Finding a target mean nearest-neighbour distance among crystals of space group Pmmm

Which of 13 crystals of space group Pmmm has a mean nearest-neighbour distance of 2.5140 Å, within 0.0300 Å? We calculate the mean nearest-neighbour distance with PBE in VASP 6.6.1, one candidate at a time. The mean atomic mass of every candidate is already known:

```
candidate    mean atomic mass (u)
ZrHfSiGeO8                   41.5
LiMnFeNi                     44.1
Al4NiCu2Ir                   60.7
ZrWSi2                       82.8
Hf2TiGeO8                    50.5
ZrTaSi2                      82.1
Fe3Ni3Pt2                    91.7
TiTa2NbAl12                  51.7
Sc3GaN4                      32.6
MnCdO2                       49.8
Zn2NiPd                      74.0
Hf3Ti2Ta3                   146.8
CoCu7                        63.0
```

For crystals of space group Pmmm, earlier results link a higher mean atomic mass to a larger mean nearest-neighbour distance in most cases. The search uses this to pick candidates.

The search begins with TiTa2NbAl12, whose mean nearest-neighbour distance is 2.7203 Å. The result exceeds the target. We move to a lower mean atomic mass and pick Sc3GaN4 (32.6 u), which gives 2.2142 Å. A straight line through the last two results puts the target at a mean atomic mass of about 43.9 u. Of the remaining candidates, LiMnFeNi comes closest (44.1 u) and gives 2.5004 Å. This crystal meets the target of 2.5140 Å. The search ends after three runs.